The goal is a density of 4.40 g/cm³ for CaZrO3 (cubic perovskite), within 0.01 g/cm³. We vary the pressure and calculate with PBEsol in the unnamed code. Calculations are available only at 0, 1.5, 3 and 6 GPa.

A first run at 6 GPa yields 4.47 g/cm³. Because pressure raises the density, a result that is too high points to 3 GPa. That setting gives 4.40 g/cm³. This is within the tolerance of the target, so the search stops.